The task is to find the strain along [100] under uniaxial stress at which the maximum atomic spin moment of Sr2RuO4 (I4/mmm) reaches 0.282 μB, within 0.003 μB. PBE calculations in VASP provide the answer. We can run calculations only at -2, -1, 0, +1 and +2 %.

Starting at 0 %, the result is 0.255 μB. Too low. Since one point does not fix the direction, a second run at +2 % follows and yields 0.284 μB. The result lies within the tolerance, which ends the search after two runs.